### Which biaxial strain in the (100) plane gives Al2GaP3 (I-4m2) the wanted in-plane stress

The task for Al2GaP3 (I-4m2) is to find the biaxial strain in the (100) plane that brings its in-plane stress to −4.0 GPa, within 0.4 GPa, using rSCAN calculations in GPAW. We can run at -2, -1, +1 and +2 %, with nothing in between.

At −1 %, the first calculation returns −2.0 GPa.
Current result is too high, and more stretching needs more tensile stress. That points to −2 %, which comes out at −4.0 GPa.
Close enough to −4.0 GPa. Done after two runs.